Calculations with r2SCAN in VASP 6.6.1 determine the thickness of a film with (110) faces at which the mean nearest-neighbour distance of InAgSe2 (I-42d) comes to 2.5578 Å, within 0.0020 Å. Runs are available only at 4.3, 6.4, 8.6 and 10.7 Å.

The run at 8.6 Å comes first and gives 2.5649 Å.
The value is above the target. To find the direction, a second run is made at 4.3 Å, giving 2.5412 Å.
The target lies between the results at 4.3 Å and 8.6 Å, so the next run is at 6.4 Å. It gives 2.5576 Å.
The target of 2.5578 Å is met within the tolerance, and the search is complete.